This brief searches 13 crystals of space group Immm for a bulk modulus of 168.6 GPa within 6.0 GPa. Candidates are calculated one by one with PET-MAD-S 1.6 in UPET 0.3.1. The mean nearest-neighbour distance of each candidate, from earlier calculations, is listed below.

```
candidate,mean nearest-neighbour distance (Å)
Ba2SrS3,3.11
Y2InN3,2.39
Sc2GaN3,2.16
ZrTi4N5,2.13
Sn3Se2S,2.96
Sc2InN3,2.24
BaCa2F6,2.40
AlMo3,2.65
MgTiB4,1.97
AlIn2N3,2.16
Sc2AlN3,2.11
YSc4N5,2.24
Al2CuAg2,2.65
```

Earlier results for crystals of space group Immm show that those with a larger mean nearest-neighbour distance mostly have a lower bulk modulus, which guides the choice. Candidate one is Sc2AlN3: 211.3 GPa. As the value is above the target, Y2InN3 is chosen next for its larger mean nearest-neighbour distance of 2.39 Å. It yields 169.7 GPa. This crystal is the one sought, and the search ends.